Minimum direct gap among crystals that contain indium

Among 10 crystals that contain indium, the target is a minimum direct gap of 0.951 eV to within 0.100 eV. Calculations use mBJ in VASP and treat one candidate at a time. Lattice parameters and atomic positions were fixed at the values from a PBEsol relaxation.

The mean atomic mass of each candidate, known beforehand, is listed here.

```json
[
  {"candidate": "GaInCu2O4 (C2/m)", "mean atomic mass (u)": 47.0},
  {"candidate": "AlInO3 (C2/m)", "mean atomic mass (u)": 38.0},
  {"candidate": "GaIn3Sb3As (Cm)", "mean atomic mass (u)": 106.8},
  {"candidate": "YInO3 (P3m1)", "mean atomic mass (u)": 50.3},
  {"candidate": "Sc5AlIn2N8 (P2)", "mean atomic mass (u)": 37.1},
  {"candidate": "NaInSe2 (R-3m)", "mean atomic mass (u)": 73.9},
  {"candidate": "YSc3InN5 (I4mm)", "mean atomic mass (u)": 40.9},
  {"candidate": "AlGaIn2N4 (R3m)", "mean atomic mass (u)": 47.8},
  {"candidate": "Y2GaInO6 (P-6m2)", "mean atomic mass (u)": 45.8},
  {"candidate": "AlInSe3 (C2/m)", "mean atomic mass (u)": 75.7}
]
```

The search draws on a trend seen earlier for crystals that contain indium: a higher mean atomic mass mostly comes with a smaller minimum direct gap. The first candidate is GaInCu2O4, with a minimum direct gap of 1.081 eV. The result exceeds the target. Moving to a higher mean atomic mass, we take AlGaIn2N4 (47.8 u), which gives 1.293 eV. The result for AlGaIn2N4 moved away from the target, against the rule of thumb, so the mean atomic mass is not all that counts. The search continues. To bring the value down, YInO3 is chosen for its higher mean atomic mass of 50.3 u. It yields 3.734 eV. The result for YInO3 departs from the expected trend, which shows that the mean atomic mass is only a rough guide. The search proceeds. To bring the value down, GaIn3Sb3As is chosen for its higher mean atomic mass of 106.8 u. It yields 0.375 eV. To bring the value up, AlInSe3 is chosen for its lower mean atomic mass of 75.7 u. It yields 0.968 eV. This crystal fits the requirement within the tolerance, which completes the search after five runs.